### Searching among films that contain indium for a crystal with a chosen ionisation energy

Which of 17 films that contain indium reaches an ionisation energy of 5.700 eV, within 0.040 eV? To answer this, the ionisation energy is computed with HSE06@PBE in GPAW 26.7.0 for one candidate at a time. The geometries entering the workflow had already been relaxed using PBEsol, not the method of the property calculations. Earlier calculations already provide the band gap for every candidate, and these values are collected in the following table.

```
candidate         crystal structure                    film  band gap (eV)
GaIn2P3(11-20)                 P3m1                   8.1 Å          1.960
InTlS2(11-20)                  R-3m                   3.8 Å          2.541
Al5InAs3P3(010)                  Cm                  12.0 Å          1.714
InSb(110)                         –  9 Å, Sb at the surface          1.223
Al2In2S5O(100)                   C2                  18.1 Å          1.828
Al2InP3(100)                  I-4m2                   5.9 Å          1.073
Al2In2BAs5(010)                  Cm                   4.0 Å          2.212
AlGaInN3(11-20)                P3m1                   8.1 Å          2.031
Al3Ga2InAs6(010)                 Cm                  12.2 Å          1.538
Ga3InAs2P2(010)                  Cm                   6.0 Å          0.935
Al3InAs4(010)                    Cm                   8.2 Å          1.795
In2TeS(100)                  Pmn2_1                   8.4 Å          1.419
InBAsP(100)                  Pmn2_1                   3.7 Å          1.968
LiInS2(11-20)                   R3m                   5.6 Å          3.199
RbInS2(110)                   I-42d                   5.2 Å          3.655
GaInAsP(010)                     Pm                   6.1 Å          1.090
Cs2InAgF6(110)                Fm-3m                  12.7 Å          4.139
```

The choice is guided by earlier results for films that contain indium, where the ionisation energy is mostly higher when the band gap is larger.

1. Starting the search, LiInS2(11-20) is calculated first and gives 6.577 eV.
2. With the last result too high, Al2In2S5O(100) is chosen next for its smaller band gap of 1.828 eV. Its calculation gives 6.309 eV.
3. Since the result lies above the target, a crystal with a smaller band gap is taken next: Ga3InAs2P2(010), at 0.935 eV, which gives 5.520 eV.
4. The linear estimate from the last two results is a band gap of about 1.139 eV. Among those left, GaInAsP(010) lies closest (1.090 eV) and gives 5.532 eV.
5. With the last result too low, In2TeS(100) is chosen next for its larger band gap of 1.419 eV. Its calculation gives 5.696 eV.

Since the result lies within the tolerance around the target of 5.700 eV, this crystal is the one sought, and the search is complete.